Using VASP with PBE, we search for the biaxial strain in the (001) plane at which the minimum direct gap of Ba2ZrTiO6 (Fm-3m) equals 2.018 eV to within 0.020 eV. Keep in mind that runs are possible at 0, +1.5, +3 and +4.5 % and at no other settings.

We start with 0 % and obtain 2.327 eV. Too high at the first, end-of-range setting. That leaves settings on one side only. The next, +3 %, gives 2.105 eV. A straight line through the last two runs reaches the target at about +4.2 %. The nearest setting available is +4.5 %, which gives 2.005 eV. That lies close enough to the target of 2.018 eV, and the search is complete after three runs.